We want to know at which pressure the change in volume per atom of PbTiO3 (I4/mcm) comes to -7.244 %, allowing 0.300 % either way. PET-OMAD-S calculations in UPET will tell us. You can only run the calculation at the following settings: 4, 8, 12 and 16 GPa.

At 12 GPa, the first calculation gives -5.768 %.

We are above the target. To find out which direction helps, we run at 4 GPa as well, which gives -2.151 %.

Drawing a straight line through the last two results, we expect the target at about 15.3 GPa. We run at the closest available setting, 16 GPa, and get -7.327 %.

That meets the target of -7.244 % within the tolerance, and the search ends.